The aim is to find the share of Sn replaced by Ge at which SiSn (zinc blende) attains a volume per atom of 22.702 Å³, to within 0.300 Å³. Calculations with r2SCAN in VASP provide the answer. Runs are available at 0, 25, 50, 75 and 100 % and at no other settings.

The first run, at 0 %, gives 27.199 Å³. With the first run at the edge of the range and its value too high, every remaining candidate lies on one side. The search turns to 25 % and obtains 25.654 Å³. A straight line through the last two runs reaches the target at about 73 %. The nearest available setting is 75 %, and it gives 22.721 Å³. With this result inside the tolerance, the search concludes.

The table below lists every run described above, in the order in which it was made.

| share replaced (%) | volume per atom (Å³) |
|---|---|
| 0 | 27.199 |
| 25 | 25.654 |
| 75 | 22.721 |